In this example we ask which of 9 crystals of space group Immm has a density of 5.00 g/cm³, within 0.10 g/cm³. The density is calculated for one candidate at a time, using r2SCAN+rVV10 in the unnamed plane-wave code.

We already know the mean atomic mass of all candidates. It is listed below.

| candidate | mean atomic mass (u) |
|---|---|
| CoNi2Si6 | 38 |
| HfNb3O8 | 49 |
| BaSrCu6O8 | 46 |
| Ta6NbC7 | 90 |
| Ba2CuO3 | 64 |
| Sc4GaN5 | 32 |
| Sc4InN5 | 36 |
| Sc4AlN5 | 28 |
| Mg3BeC8 | 15 |

Within crystals of space group Immm, earlier results show that the density is mostly higher when the mean atomic mass is higher. This observation guides the choice that follows. Our starting candidate is Sc4AlN5, whose density is found to be 4.28 g/cm³. The result falls short of the target. Following the rule of thumb, we move to a higher mean atomic mass and calculate Sc4GaN5, whose mean atomic mass is 32 u. The result is 4.84 g/cm³. This is too low, so we next choose a crystal with a higher mean atomic mass: CoNi2Si6, whose mean atomic mass is 38 u. It gives 5.03 g/cm³. This crystal meets the target within the tolerance, which concludes the search.